## Tuning the mean nearest-neighbour distance of Co (hcp) by thickness of a film with (10-10) faces

For Co (hcp), we need the thickness of a film with (10-10) faces at which its mean nearest-neighbour distance comes to 2.4732 Å within 0.0020 Å. We find it with EAM runs in LAMMPS 22 Jul 2025. Runs can only be done at 6.5, 8.6, 10.8 and 13 Å.

The first run, at 10.8 Å, gives 2.4695 Å. The value is below the target. With only one point, the direction is unclear, so we try 8.6 Å and get 2.4557 Å.

The result moved away from the target. Going the other way, 13 Å gives 2.4738 Å. That is close enough to the target of 2.4732 Å, and the search stops here.

The runs described above are listed below in the order they were made.

| thickness (Å) | mean nearest-neighbour distance (Å) |
|---|---|
| 10.8 | 2.4695 |
| 8.6 | 2.4557 |
| 13 | 2.4738 |